Here the question is which of 10 crystals that contain thallium reaches a volume per atom of 25.4 Å³ within 0.8 Å³, answered by calculating one candidate at a time with rev-vdW-DF2 in VASP.

Already available for all candidates is the mean atomic mass, as listed here.

| candidate | mean atomic mass (u) |
|---|---|
| NbTlTe2Se2 (P-6m2) | 118.40 |
| Al2TlPC (P4mm) | 60.27 |
| ScTlSe2 (R-3m) | 101.82 |
| Zn3CrTl2Se4 (P-4m2) | 97.28 |
| InTlGeI3Cl3 (R3m) | 97.65 |
| TlI (P6_3/mmc) | 165.64 |
| Tl2ICl (Amm2) | 142.78 |
| MgTl2C2 (P-3m1) | 91.42 |
| CrTl2Fe3Se4 (P-4m2) | 94.42 |
| TlI (Cmcm) | 165.64 |

Since, for crystals that contain thallium, a higher mean atomic mass has mostly been found together with a larger volume per atom, this trend served as a guide for the choice. Calculation starts with MgTl2C2, which gives 17.0 Å³. Since the value is below the target, the next choice is NbTlTe2Se2, whose mean atomic mass is higher at 118.40 u. The result is 25.7 Å³. Because this result lies within the tolerance, this crystal is the one sought, identified after two runs.